Using SevenNet-0 in SevenNet, we determine the biaxial strain in the (001) plane at which SiGe (Cm) attains a volume per atom of 22.207 Å³, to within 0.040 Å³. We compute this quantity only at 0, +1.2, +2.4 and +3.6 %.

Starting at 0 %, we obtain a value of 21.892 Å³.

So far the value is too low. The known trend that stretching a crystal usually gives it more volume points toward +2.4 %, and the run there produces 22.489 Å³.

Drawing a straight line through the two latest results places the target at about +1.3 %. At the nearest setting, +1.2 %, we find 22.188 Å³.

This result lies within the tolerance, and the search ends.